The task is to find, among 14 films that contain molybdenum, a crystal whose surface energy is 0.6 J/m². A deviation of 0.1 J/m² is allowed. The calculations use r2SCAN in the unnamed plane-wave code, one crystal after another. From earlier calculations, each candidate has a known mean nearest-neighbour distance. The table gives them.

```json
[
  {"candidate": "MoB4(110)", "crystal structure": "Immm", "film": "15.2 Å", "mean nearest-neighbour distance (Å)": 1.8388},
  {"candidate": "WMoN2(11-20)", "crystal structure": "P3m1", "film": "5.9 Å", "mean nearest-neighbour distance (Å)": 1.9621},
  {"candidate": "TiMo6(100)", "crystal structure": "C2/m", "film": "8.9 Å", "mean nearest-neighbour distance (Å)": 2.5625},
  {"candidate": "TiMo2Si6(001)", "crystal structure": "C222", "film": "6.5 Å", "mean nearest-neighbour distance (Å)": 2.5055},
  {"candidate": "HfMoN2(11-20)", "crystal structure": "P-6m2", "film": "8.9 Å", "mean nearest-neighbour distance (Å)": 2.1095},
  {"candidate": "WMoSi3Ge(010)", "crystal structure": "Amm2", "film": "6.9 Å", "mean nearest-neighbour distance (Å)": 2.5363},
  {"candidate": "Ta5W4Mo(101)", "crystal structure": "P4/mmm", "film": "12.6 Å", "mean nearest-neighbour distance (Å)": 2.7044},
  {"candidate": "W3Mo(010)", "crystal structure": "Cmmm", "film": "6.7 Å", "mean nearest-neighbour distance (Å)": 2.6775},
  {"candidate": "ZnMoO4(110)", "crystal structure": "P2/c", "film": "7.2 Å", "mean nearest-neighbour distance (Å)": 1.8039},
  {"candidate": "Nb4WMo5(110)", "crystal structure": "P4/mmm", "film": "9.0 Å", "mean nearest-neighbour distance (Å)": 2.7030},
  {"candidate": "TiMo3C2N2(11-20)", "crystal structure": "P-3m1", "film": "4.3 Å", "mean nearest-neighbour distance (Å)": 2.0429},
  {"candidate": "Ru2Mo(110)", "crystal structure": "C2/m", "film": "5.2 Å", "mean nearest-neighbour distance (Å)": 2.4564},
  {"candidate": "W2MoSi6(001)", "crystal structure": "C222", "film": "6.6 Å", "mean nearest-neighbour distance (Å)": 2.5106},
  {"candidate": "MgMoN2(11-20)", "crystal structure": "P6_3/mmc", "film": "4.3 Å", "mean nearest-neighbour distance (Å)": 1.9190}
]
```

For films that contain molybdenum, earlier results link the two properties: a larger mean nearest-neighbour distance mostly comes with a higher surface energy. This tells us which candidate to try.

The first candidate is Ta5W4Mo(101). Its surface energy comes out as 3.6 J/m². The value exceeds the target. Next is MoB4(110), with a smaller mean nearest-neighbour distance, namely 1.8388 Å. The calculation gives 2.1 J/m². Too high. We move to a smaller mean nearest-neighbour distance and choose ZnMoO4(110) (1.8039 Å). This gives 0.7 J/m². This crystal is the one we were looking for.